This memo sets out a search for the share of Mg replaced by Ca giving MgC2 (P4_2/mnm) an electronic permittivity of 3.48 within 0.02, using r2SCAN calculations in the unnamed plane-wave code. Only the settings 0, 25, 50, 75 and 100 % are available for calculation.

A first calculation at 25 % yields 3.78. The result exceeds the target, but one run cannot show the trend. A second run at 50 % gives 3.64. Drawing a straight line through the two most recent results puts the target near 79 %. At 75 %, the closest available setting, the result is 3.57. That was in the right direction but short of the target. Going further, to 100 %, gives 3.48. The value falls within tolerance, which concludes the search after four runs.